Our aim was to tune the biaxial strain in the (0001) plane until the volume per atom of Li4CuAuSb2 (R3m) came within 0.04 Å³ of 16.21 Å³. All runs were done in the unnamed plane-wave code with PBEsol. The runs were limited to 0, +1, +2 and +3 %, so no other settings were available to us.

The run at +3 % comes out at 17.08 Å³.

So far the value is too high. We know that stretching a crystal usually gives it more volume, so the next step was +2 %, which gave 16.79 Å³.

A linear estimate based on the last two runs gives about 0.0 %. We ran 0 %, as close to that as possible, and obtained 16.23 Å³.

That lies within the tolerance of the target, so no more runs are needed.